# Tuning the density of CoWP (Pnma) by strain along [010] under uniaxial stress

The question is at which strain along [010] under uniaxial stress the density of CoWP (Pnma) reaches 12.71 g/cm³, within 0.01 g/cm³. It is answered by calculations with r2SCAN in VASP. At settings other than -1, -0.5, 0, +0.5 and +1 %, no runs could be done.

The calculation at 0 % serves as a starting point and gives 12.67 g/cm³. It is known that stretching a crystal usually lowers its density. With the current value too low, the search therefore moves to -1 %, where the result is 12.71 g/cm³. Since this value satisfies the tolerance, the search terminates after two runs.